I want to find which of 15 crystals that contain silicon has a minimum direct gap of 3.6 eV, within 0.1 eV. I calculate the minimum direct gap for one candidate at a time with HSE06 in VASP.

Listing the mean nearest-neighbour distance of each candidate, taken from calculations done before:

| candidate | structure | mean nearest-neighbour distance (Å) |
|---|---|---|
| SiGeO4 | P2_1 | 1.65 |
| BaSiO3 | cubic perovskite | 2.04 |
| Zr2HfSiC4 | P3m1 | 2.07 |
| ZrTi2SiO8 | Cmmm | 1.88 |
| SiO2 | fluorite | 1.95 |
| Cu2SiSeS2 | Imm2 | 2.21 |
| CdSiP2 | I-42d | 2.33 |
| Si3GeC2 | Cmc2_1 | 1.99 |
| Si7Ge | Pmm2 | 2.36 |
| CuSiSbS | R3m | 2.29 |
| InSiCN | P3m1 | 1.89 |
| ZnSiSbP | I2_12_12_1 | 2.40 |
| ZrSiS4 | I4_1/amd | 2.20 |
| TiSiO4 | I-4m2 | 1.79 |
| Ag2HgSiTeSe3 | Cm | 2.46 |

From what I have seen before for crystals that contain silicon, the minimum direct gap tends to fall as the mean nearest-neighbour distance rises. I pick candidates on that basis.

1. For InSiCN, the first candidate, the result is 2.7 eV.
2. To bring the value up I chose TiSiO4, whose mean nearest-neighbour distance of 1.79 Å is smaller. Its result is 4.1 eV.
3. Linear estimate: mean nearest-neighbour distance about 1.83 Å. Nearest remaining: ZrTi2SiO8, 1.88 Å. Result: 3.5 eV.

ZrTi2SiO8 meets the target with 3.5 eV, after three runs.